Target: density of La2CuO4 (I4/mmm) equal to 6.73 g/cm³ ± 0.01 g/cm³, varying the biaxial strain in the (100) plane. Method: PBEsol, run in Quantum ESPRESSO 7.5. The set of permitted settings is restricted to -0.8, 0, +0.8 and +1.6 %.

Run 1: at 0 %, result 6.85 g/cm³.

Present result: too high. Relevant relation: stretching a crystal usually lowers its density. Next setting: +1.6 %. Result at +1.6 %: 6.73 g/cm³.

The value at +1.6 %, 6.73 g/cm³, satisfies the target of 6.73 g/cm³.